This search looks for the share of In replaced by Y at which the density of In2O3 (Pbcn) comes to 7.5 g/cm³, within 0.1 g/cm³. Each run uses r2SCAN+D3(BJ) in the unnamed plane-wave code. Only the values 0, 25, 62.5, 75 and 100 % can be sampled in the calculations.

The search begins at 100 %, which gives 5.4 g/cm³. Run one used the outermost setting, and the value came out too low. The remaining settings are all on one side. The search moved to 62.5 %. This run gave 6.2 g/cm³. From a straight line through the last two points, the target lies at about 2 %. The run at 0 % gives 7.5 g/cm³. The result is within the tolerance, so the search stops. In total we made three runs.